The question is which biaxial strain in the (001) plane gives AlGa3O6 (Cm) a band gap of 4.606 eV, with a tolerance of 0.020 eV. HSE06@PBE calculations in GPAW 26.7.0 settle it. The calculations start from structures already relaxed with PBEsol. The choice is limited to -1.6, -0.8, 0, +0.8 and +1.6 %, since calculations are possible at these settings and at no others.

The search begins at 0 %, with a result of 4.533 eV. That lies below the target. To find the direction, a second run is made at +0.8 %, and it gives 4.442 eV.

By a straight line through the last two runs, the target lies at about −0.64 %. Taking the nearest setting, −0.8 %, the result is 4.613 eV. Since the result is within the tolerance, the search ends.